This search goes through 12 crystals that contain lanthanum, one at a time, until one shows a formation energy of -1.43 eV/atom within 0.10 eV/atom. Method: vdW-DF-cx in SIESTA.

Known mean nearest-neighbour distance of the candidates, taken from earlier calculations:

```json
[
  {"candidate": "Li3La (Fm-3m)", "mean nearest-neighbour distance (Å)": 3.23},
  {"candidate": "LaYAl2O6 (R32)", "mean nearest-neighbour distance (Å)": 1.99},
  {"candidate": "LaYAl2Se6 (R32)", "mean nearest-neighbour distance (Å)": 2.60},
  {"candidate": "LiLa4CuO8 (Cmmm)", "mean nearest-neighbour distance (Å)": 2.13},
  {"candidate": "LaGaGe (I4_1md)", "mean nearest-neighbour distance (Å)": 2.72},
  {"candidate": "LiLa4AgO8 (Cmmm)", "mean nearest-neighbour distance (Å)": 2.12},
  {"candidate": "NaLaZr2O6 (Amm2)", "mean nearest-neighbour distance (Å)": 2.16},
  {"candidate": "LaSbO3 (R3m)", "mean nearest-neighbour distance (Å)": 2.10},
  {"candidate": "LaYAl2S6 (R32)", "mean nearest-neighbour distance (Å)": 2.47},
  {"candidate": "LaSc2AlO6 (R3)", "mean nearest-neighbour distance (Å)": 2.00},
  {"candidate": "LaGaO3 (cubic perovskite)", "mean nearest-neighbour distance (Å)": 2.11},
  {"candidate": "LaYI2O2 (Imma)", "mean nearest-neighbour distance (Å)": 2.64}
]
```

Earlier results for crystals that contain lanthanum show that those with a larger mean nearest-neighbour distance mostly have a higher formation energy. This guides the choice.

1. First candidate: LiLa4AgO8, with a formation energy of -2.85 eV/atom.
2. Since the value is too low, LaYAl2Se6 is tried next for its larger mean nearest-neighbour distance of 2.60 Å. It gives -1.37 eV/atom.

Close enough to -1.43 eV/atom, so this crystal is the one looked for.